For Si (P6_3/mmc), the maximum zone-centre phonon frequency without LO shift depends on the strain along [1-100] under uniaxial stress. This search finds the strain along [1-100] under uniaxial stress that gives a maximum zone-centre phonon frequency without LO shift of 499.0 cm⁻¹, within 0.5 cm⁻¹. The calculations are done with PBEsol in VASP. The available settings are limited to -1.2, 0, +1.2 and +2.4 %.

The search starts at 0 %. The result is 503.4 cm⁻¹.

The target is lower than this result. A second point is needed to find the direction. At +2.4 %, the value is 498.7 cm⁻¹. This meets the tolerance. The workflow ends the search.